Which of 11 crystals that contain titanium has a density of 5.5 g/cm³, within 0.3 g/cm³? We calculate the density with PBE in the unnamed plane-wave code, one candidate after another. We start from the known mean atomic mass of the candidates, listed below.

```
candidate,structure,mean atomic mass (u)
Ti3Al,P-6m2,42.6
CaTiOs2Br2,P4mm,104.7
CaTi2N2,P3m1,32.8
Sr3Ti2O3,P-62m,50.8
Ti3W2,P-3m1,102.3
TiTe,zinc blende,87.7
Na4TiO3,I4/mcm,23.5
Ti7Al5Re8,P1,98.0
KTi2,fluorite,44.9
Ti3Al,Cu3Au type,42.6
Ti5WC6,P-3m1,41.3
```

Among crystals that contain titanium, a higher mean atomic mass mostly goes with a higher density, according to earlier results. The search uses this to pick the next candidate.

1. The search starts at Sr3Ti2O3, whose density is 3.4 g/cm³.
2. The result is too low. A higher mean atomic mass points to Ti7Al5Re8, with 98.0 u, and the calculation gives 10.6 g/cm³.
3. Since the result is too high, the next candidate has a lower mean atomic mass. We choose TiTe (87.7 u) and obtain 4.8 g/cm³.

After three runs, the search ends without a match. The results so far and the rule that guides the search place the wanted crystal at a mean atomic mass between 87.7 u and 98.0 u, yet none of the untried candidates falls in this range. The closest result is that of TiTe, at 4.8 g/cm³.